We seek the pressure at which Ge3SO6 (Cmcm) has a lattice parameter c of 5.4669 Å, within 0.0020 Å. The answer comes from rev-vdW-DF2 calculations in VASP. The available settings are 0, 1, 2 and 4 GPa. No others can be used.

We start at 0 GPa. The result is 5.4935 Å. The value so far is too high. It is known that pressure usually shortens the lattice parameters. The next run therefore used 2 GPa and gave 5.4657 Å. This meets the target of 5.4669 Å within the tolerance. The search ends after two runs. Between the runs, the value should equal 5.4669 Å at about 1.91 GPa.